**Setting the lattice parameter a of Zn (hcp) by varying the pressure**

The lattice parameter a of Zn (hcp) depends on the pressure. Runs with PBE in GPAW 26.7.0 are used to find where it comes to 2.5788 Å, within 0.0030 Å. Runs can only be done at 0, 4, 8 and 12 GPa. Nothing in between is available.

We start at 0 GPa and obtain 2.6282 Å.
The value so far is too high. Since pressure usually shortens the lattice parameters, the next run moves to 4 GPa, which gives 2.5978 Å.
Joining the last two results by a straight line gives about 6.5 GPa for the target. At 8 GPa, the nearest setting, the result is 2.5793 Å.
This lies within the tolerance, and the search ends.